Calculations with VASP 6.6.1 at the PBEsol level are used to find the share of S replaced by Se at which YS (rock salt) has a shear modulus of 37.73 GPa ± 0.60 GPa. The data set contains runs at 0, 25, 50, 75 and 100 % and at no other settings.

The first run, at 25 %, gives 43.51 GPa. The value is above the target, and the direction of change is not yet known. A second run at 50 % gives 40.23 GPa. A straight line through the last two runs reaches the target at about 69 %. The nearest available setting is 75 %, which gives 37.33 GPa. The result matches 37.73 GPa within the tolerance. The search ends after three runs.